For WMoC2 (Pmm2), we look for the shear strain between [100] and [010] giving a mean nearest-neighbour distance of 2.174 Å, accepting results within 0.001 Å. The calculations use PET-OMat-S in UPET 0.3.1. No intermediate settings are available, as runs are limited to 0, +1.12, +2.25 and +3.38 %.

At 0 %, the initial run yields 2.203 Å.

The first run used a setting at the end of the available range, and its result was too high. Only settings on one side therefore remain, and the next to try is +1.12 %, which gives 2.194 Å.

A straight line through the last two runs reaches the target at about +3.6 %. The nearest available setting is +3.38 %, which gives 2.174 Å.

This lies within the tolerance, so the search ends.